**A target volume per atom among crystals of space group I4/mcm**

The question is which of 11 crystals of space group I4/mcm has a volume per atom of 17.4 Å³, within 0.6 Å³. The volume per atom is calculated with PBE in VASP 6.6.1, one candidate at a time. Below is the mean atomic mass of each candidate, known before the search.

```
candidate,mean atomic mass (u)
ZnCoGe4,69
LaCr2Cu4,71
Cr4SiSb2,69
Fe4CoB2As,47
Er4TmNi2Sn,134
KAu4Sn2,152
HoFe4Ni5Si4,57
AlGaO3,29
Ba5Si3,96
Cr5B2P,39
Sc4MnSi3,40
```

Earlier results for crystals of space group I4/mcm show a trend. Those with a higher mean atomic mass mostly have a larger volume per atom. This trend guides the choice of candidates.

The search starts with Ba5Si3. The result is 37.8 Å³. The value exceeds the target. The search moves to a lower mean atomic mass. AlGaO3 has 29 u and gives 9.8 Å³. From a straight line through the last two results, the mean atomic mass should be about 47 u. Fe4CoB2As, with 47 u, is the nearest one left. It gives 10.0 Å³. The result is below the target. The next candidate should have a higher mean atomic mass. That is LaCr2Cu4, at 71 u, which gives 16.8 Å³. The result is within the tolerance of the target. This crystal is the answer, found after four runs.